Tuning the mean nearest-neighbour distance of TaWS4 (single layer) through the share of S replaced by Te

At what share of S replaced by Te does the mean nearest-neighbour distance of TaWS4 (single layer) come to 2.48 Å, within a tolerance of 0.01 Å? This is settled by calculations at the PBEsol level in VASP 6.6.1. Calculations are, however, available only at 0, 25, 50, 75 and 100 %, so the answer must be drawn from these settings alone.

The calculation at 100 % returns 2.73 Å. 50 % is taken next, because the first run, made at the outermost setting, returned a value that was too high and so left only one direction open. The value at 50 % is 2.52 Å. Since the previous step fell short, the setting is advanced to 25 %, where the result is 2.46 Å. Thus no available setting reproduces the target of 2.48 Å to within the tolerance. It lies between the values obtained for the adjacent settings 25 % and 50 %. The closer is 25 %, with 2.46 Å, and interpolating in a straight line between the two gives about 33 %.